At what biaxial strain in the (0001) plane does the mean nearest-neighbour distance of Ti8C5 (R-3m) come to 2.1312 Å, within 0.0005 Å? Calculations with GFN1-xTB in tblite answer this. Values exist only at 0, +0.5, +1 and +1.5 %, with no intermediate settings.

The search starts at 0 %, with 2.1273 Å.

The value so far is too low. Since stretching a crystal usually moves its atoms apart, the next run uses +1 %, which gives 2.1344 Å.

A linear estimate places the target at about +0.55 %. The run at the nearest setting, +0.5 %, yields 2.1309 Å.

The result matches the target of 2.1312 Å within the tolerance, so the search ends after three runs.